Task: find the strain along [1-100] under uniaxial stress that brings the volume per atom of Si3Ge3N8 (R-3m) to 9.34 Å³ (tolerance 0.01 Å³). Method: PBEsol, program: VASP. Admissible settings: 0, +1.2, +2.4 and +3.6 %. No intermediate values can be computed.

First run: 0 %, result 9.12 Å³. The last result is too low, and stretching a crystal usually gives it more volume. Accordingly, +2.4 % is tried next. It yields 9.26 Å³. Fitting a straight line to the last two runs gives roughly +3.8 %. The closest setting is +3.6 %, where the value is 9.34 Å³. The result lies within the tolerance, and the search stops here, after three runs.

The runs described above are listed below in the order in which they were made.

\begin{tabular}{lr}
\hline
strain (\%) & volume per atom (Å³) \\
\hline
0 & 9.12 \\
2.4 & 9.26 \\
3.6 & 9.34 \\
\hline
\end{tabular}